Among 13 crystals of space group R3 that contain oxygen, the task is to identify a crystal whose band gap equals 3.9 eV within 0.2 eV. Each candidate in turn is calculated with HSE06 in VASP 6.6.1. The geometries were taken from an earlier relaxation with PBE. The table below lists the candidates together with their mean atomic mass, which is already known.

```
candidate	mean atomic mass (u)
Mg2HfSiO6	35
Li2NbBiO6	41
Mg2TiSiO6	22
Ag6WSiO8	62
HfZnCdGeO6	52
AlGaBi2O6	61
AlGa2InO6	38
La2YScO6	51
LaAl2GaO6	36
Sc2SnPbO6	51
Mg2ZrSiO6	26
Al2GaInO6	33
Mn2BiSbO6	54
```

Earlier results for crystals of space group R3 that contain oxygen indicate that a higher mean atomic mass mostly goes together with a smaller band gap. The choice of candidates was based on this. Starting with Mn2BiSbO6, the calculated band gap is 0.0 eV. The value falls short of the target, and the search therefore moves to a lower mean atomic mass. For Mg2ZrSiO6, with a mean atomic mass of 26 u, the result is 6.4 eV. As this is above the target, the next candidate is Li2NbBiO6, whose mean atomic mass of 41 u is higher. Its calculation yields 2.6 eV. The last two results define a straight line that reaches the target at a mean atomic mass of about 36 u. Of the candidates not yet calculated, LaAl2GaO6 (36 u) is closest, and its result is 5.4 eV. A linear estimate from the two most recent results places the target near a mean atomic mass of 39 u. Among the crystals left, AlGa2InO6, with 38 u, is closest and yields 4.1 eV. This crystal therefore meets the target of 3.9 eV, and no further candidates need to be examined.